The task is to find the biaxial strain in the (0001) plane that brings the mean nearest-neighbour distance of ScInN2 (R-3m) to 2.2764 Å, within 0.0020 Å. Each run is a PBE calculation in VASP. Runs are available only at -2, -1, 0, +1 and +2 %.

The starting point is 0 %. There the value is 2.2883 Å. At this point the value is too high. A known fact helps here: stretching a crystal usually moves its atoms apart. It points the search toward -2 %. The value for -2 % is 2.2652 Å. A straight line through the last two runs reaches the target at about -1.0 %. The nearest available setting is -1 %. It gives 2.2767 Å. This falls within the tolerance. No further runs are needed.